### The biaxial strain in the (0001) plane at which Li16TaNbP8O (R3) reaches a given mean nearest-neighbour distance

This part of the data set asks at which biaxial strain in the (0001) plane the mean nearest-neighbour distance of Li16TaNbP8O (R3) reaches 2.3387 Å, within 0.0006 Å. The answer comes from calculations with PBEsol in VASP. Calculations exist at 0, +0.5, +1 and +1.5 %. Settings in between were not run.

The first setting tried is 0 %, and the result is 2.3346 Å. The current value is too low, and stretching a crystal usually moves its atoms apart. The search therefore moves to +0.5 %, which gives 2.3387 Å. That lies close enough to the target of 2.3387 Å, so no further runs are needed.